## Searching crystals of space group P6_222 for a target maximum atomic spin moment

The question is which of the 12 crystals of space group P6_222 reaches a maximum atomic spin moment of 0.7 μB within 0.1 μB. Each candidate gets its own calculation with PBE in VASP 6.6.1.

The table below gives the volume per atom of each candidate, taken from earlier calculations.

| candidate | volume per atom (Å³) |
|---|---|
| MgNiB | 11.31 |
| CoCuHg4 | 19.65 |
| CrNiAg4 | 16.95 |
| YFe2B | 13.85 |
| LaMn2C | 15.15 |
| MgCoC | 10.32 |
| LuNi2B | 12.99 |
| Mg4MnRh | 19.23 |
| LuCo2B | 12.72 |
| Mg2Mn2AuRu | 17.99 |
| CrMoSn4 | 20.59 |
| LuFe2C | 12.49 |

Among crystals of space group P6_222, those with a larger volume per atom mostly have a larger maximum atomic spin moment. Earlier results show this. The search uses it.

1. The search starts with LuNi2B. The result is 0.0 μB.
2. The result lies below the target. Next is LaMn2C, with a larger volume per atom of 15.15 Å³. It gives 2.5 μB.
3. Joining the last two results with a straight line gives a target volume per atom of about 13.59 Å³. Next is YFe2B, the closest left at 13.85 Å³. It gives 1.8 μB.

The search ends without a match. The results so far and the rule behind the search put the wanted volume per atom between 12.99 Å³ and 13.85 Å³. No untried candidate falls in that range. The closest result was for LuNi2B, at 0.0 μB.